Search over biaxial strain in the (001) plane for Ru2TeC (Pmn2_1): the in-plane stress should come to 3.8 GPa within 0.3 GPa. Calculations: PET-OMAD-S, UPET. Only the settings -1.6, -0.8, +0.8 and +1.6 % are open for runs.

At −0.8 % the calculation gives −1.6 GPa.
Current value: too low. It is known that more stretching needs more tensile stress. This points to +1.6 % as the next setting, and it gives 3.7 GPa.
This meets the target within the tolerance, and no further runs are needed.